## Locating a crystal with a given volume per atom among crystals that contain magnesium

Among 12 crystals that contain magnesium, the one with a volume per atom of 12.28 Å³, within 0.50 Å³, is sought. The volume per atom is calculated for one candidate at a time, with SCAN in VASP 6.6.1. The table below gives the known mean atomic mass of every candidate.

| candidate | structure | mean atomic mass (u) |
|---|---|---|
| MgSe | NiAs type | 51.64 |
| LaMgScO4 | I4mm | 38.88 |
| LaMgAlO4 | I4mm | 36.31 |
| MgZnS2 | P-4m2 | 38.45 |
| MgSnN2 | R3m | 42.76 |
| MgSiO3 | Cmcm | 20.08 |
| MgO | P6_3/mmc | 20.15 |
| MgO | rock salt | 20.15 |
| Mg2AsI | R3m | 62.61 |
| Mg2BeCd2HgS6 | Pm | 56.28 |
| MgCO3 | R-3c | 16.86 |
| NaMg14Nb | P-6m2 | 28.51 |

It has been found for crystals that contain magnesium that, where the mean atomic mass is higher, the volume per atom is mostly larger as well. This guides the search. A first calculation is made for MgSiO3. It gives 8.06 Å³. This is too low. So a crystal with a higher mean atomic mass is taken next: LaMgAlO4, with 36.31 u. It gives 11.93 Å³. This crystal is accordingly the one looked for, and no further crystals are examined.